**Finding the strain along [111] under uniaxial stress that gives Mg2PdPt (Heusler) the wanted transverse strain**

This search looks for the strain along [111] under uniaxial stress that brings the transverse strain of Mg2PdPt (Heusler) to −0.160 %, within 0.030 %, using SevenNet-l3i5 in SevenNet 0.13.0. Possible settings: -1, -0.5, +0.5 and +1 % only.

First run at −0.5 % gives 0.161 %.
Current result too high, and a crystal that is stretched in one direction usually shrinks across it, so the search moves to +1 %. Result: −0.321 %.
A straight line through the last two runs reaches the target at about +0.50 %. The nearest available setting is +0.5 %, which gives −0.162 %.
The search ends with this run, as the result lies within the tolerance.